At what biaxial strain in the (001) plane does the mean nearest-neighbour distance of Ba2TiSnO6 (P4/mmm) reach 2.1805 Å, within 0.0008 Å? We answer this with PBEsol calculations in GPAW. Only a fixed set of settings can be run: 0, +0.8, +1.6 and +2.4 %.

The first try is at 0 %, and it gives 2.1679 Å. The last value was too low. Since stretching a crystal usually moves its atoms apart, the right move is toward +1.6 %. The result there is 2.1803 Å. That is within the tolerance, so the search stops here.